Which of 10 crystals of four elements has a maximum zone-centre phonon frequency without LO shift of 269 cm⁻¹, within 8 cm⁻¹? This is found by calculations with PBE+D3(BJ) in VASP, one candidate at a time.

Values of mean nearest-neighbour distance from earlier calculations are available for all candidates. They are shown here.

```
candidate           mean nearest-neighbour distance (Å)
HfTiN2Cl2 (P2_1/m)                                 2.19
BaZrI2O2 (P4mm)                                    2.63
MgZnAsCl (P3m1)                                    2.46
AgBiAsI (R3m)                                      2.88
CaZnAsI (P3m1)                                     2.69
GaInSeS (P-6m2)                                    2.51
Al4TeSeS2 (P3m1)                                   2.44
BiPTe2Se (R3m)                                     2.87
AlAuTeSe (Pmm2)                                    2.65
SrBiS2F (P4/nmm)                                   2.57
```

The choice is guided by earlier results for crystals of four elements. In these, a larger mean nearest-neighbour distance mostly went with a lower maximum zone-centre phonon frequency without LO shift. A first calculation is made for GaInSeS. It gives 318 cm⁻¹. This is too high. So a crystal with a larger mean nearest-neighbour distance is taken next: BaZrI2O2, with 2.63 Å. It gives 473 cm⁻¹. Against the rule of thumb, BaZrI2O2 led away from the target. Clearly, the mean nearest-neighbour distance does not decide everything. Further candidates are tried. Since the value is too high, I choose a crystal with a larger mean nearest-neighbour distance, namely AgBiAsI at 2.88 Å. Its result is 176 cm⁻¹. The target is placed at a mean nearest-neighbour distance of about 2.80 Å by a straight line. The nearest candidate left is BiPTe2Se, with 2.87 Å. It gives 263 cm⁻¹. The target of 269 cm⁻¹ is met by this crystal. The search stops here.